### Locating the biaxial strain in the (001) plane that yields a desired mean nearest-neighbour distance for Ba2Cd2BiAsF2 (P4mm)

At which biaxial strain in the (001) plane does the mean nearest-neighbour distance of Ba2Cd2BiAsF2 (P4mm) reach 2.7410 Å, within 0.0005 Å? We answer this with PET-MAD-S 1.6+D3(BJ) calculations in UPET. Only the settings -1, -0.5, 0, +0.5 and +1 % are admissible for the calculations.

We start at -1 % and obtain 2.7306 Å. The value obtained so far is too low. It is known that stretching a crystal usually moves its atoms apart, so the search moves to 0 % and obtains 2.7361 Å. A linear estimate from the last two points places the target near +0.89 %. We run the closest setting, +1 %, and obtain 2.7412 Å. This lies within the tolerance, and the search ends after three runs.